The question is at which biaxial strain in the (100) plane the density of states near the Fermi level of VMnB4 (Pmmm) reaches 0.47 states/eV per atom, within 0.01 states/eV per atom. This can be answered with calculations using PBE in GPAW 26.7.0. The set of settings is fixed at -2.4, -1.2, 0, +1.2 and +2.4 %, and runs outside that set are not possible.

A first run at +1.2 % comes out at 0.44 states/eV per atom. That is too low, and from one run alone it is not clear which way to go, so a second run is made at 0 %. It gives 0.41 states/eV per atom. A linear estimate based on the last two runs suggests +2.4 %. The closest setting is +2.4 %, and the calculation there gives 0.47 states/eV per atom. That is within tolerance of the target, so the search stops here.